At which biaxial strain in the (001) plane does the mean nearest-neighbour distance of BaSn2PbO6 (I-42m) come to 2.2158 Å, to within 0.0020 Å? This is answered here by PBE calculations using CP2K. Runs are limited to the following settings: -3, -1.5, 0, +1.5 and +3 %.

At 0 %, a value of 2.2401 Å is obtained. The current value being too high, the next setting is taken on the side indicated by the fact that stretching a crystal usually moves its atoms apart. At -1.5 %, 2.2275 Å is found. The last two runs, joined by a straight line, put the target at roughly -2.9 %. The run is made at -3 %, the nearest available setting, and gives 2.2171 Å. Agreement with the target within the tolerance is reached, and the search is closed, three runs having been made.